Calculations with PBE in VASP 6.6.1 are used to locate the biaxial strain in the (010) plane at which ScGaO3 (C2/m) has an in-plane stress of −3.6 GPa, within 0.7 GPa. Calculations are available only at -2.4, -1.2, +1.2 and +2.4 %.

The search starts at −2.4 %, where the result is −6.7 GPa. It is known that more stretching needs more tensile stress. Given a result that is too low, the search continued with +1.2 %, which gave 3.3 GPa. A linear estimate from the last two runs places the target near −1.3 %. The closest setting that can be used is −1.2 %, and it yields −3.4 GPa. This meets the target −3.6 GPa within the tolerance, and no further run is needed.